## Biaxial strain in its plane required for a target ionisation energy in HfTeSe (single layer)

For HfTeSe (single layer), runs with HSE06 in VASP were used to locate the biaxial strain in its plane that gives an ionisation energy of 5.409 eV ± 0.030 eV. The geometries used here were obtained from an earlier relaxation with PBE. Calculations are available only at the following settings: 0, +1.2, +2.4 and +3.6 %.

The run at 0 %, the first of the series, gives 5.014 eV. A value that is too low at the outermost setting leaves only one direction open. This was the outcome of the first run, and the search continued with +2.4 %, which gave 5.327 eV.

The change was in the correct direction but too small, so the search continues to +3.6 %, which gives 5.461 eV. No setting meets the tolerance. The target of 5.409 eV lies between the results for the neighbouring settings +2.4 % and +3.6 %, but neither is close enough. The closer of the two is +3.6 %, with 5.461 eV. A straight line between the two results reaches the target at about +3.1 %.

The runs described above are listed in the table below in the order in which they were carried out.

| strain (%) | ionisation energy (eV) |
|---|---|
| 0 | 5.014 |
| 2.4 | 5.327 |
| 3.6 | 5.461 |